We search among 12 crystals of three elements for one with a transverse speed of sound of 6.60 km/s within 0.10 km/s, computing one candidate at a time with MACE-MPA-0+D3(BJ) in MACE.

For each candidate, the volume per atom is known from earlier calculations. The table lists these values.

```
candidate         volume per atom (Å³)
AlInSe3 (R32)                     22.8
NaLaTe2 (R-3m)                    33.0
Al4Sb3As (P-43m)                  27.2
AlInO3 (R-3c)                     10.0
Al3SbAs2 (Pm)                     24.5
Hg7Te5S2 (Cm)                     32.5
YGaO3 (P3m1)                      12.6
Zr3Ge3N8 (Imm2)                   12.1
TiSi3O8 (P2/m)                     8.5
Mg5Zn2O7 (C2/m)                    9.5
Zn3Cd5S8 (Cm)                     22.9
LiNbO3 (R3c)                      10.8
```

Among crystals of three elements, a larger volume per atom has mostly gone together with a lower transverse speed of sound in earlier results, and the search makes use of this.

We begin with Hg7Te5S2 and find 1.23 km/s.

To raise the result, we pick TiSi3O8, whose volume per atom is smaller at 8.5 Å³. The calculation gives 6.61 km/s.

The value meets the target of 6.60 km/s within the tolerance, so this crystal is the one we want.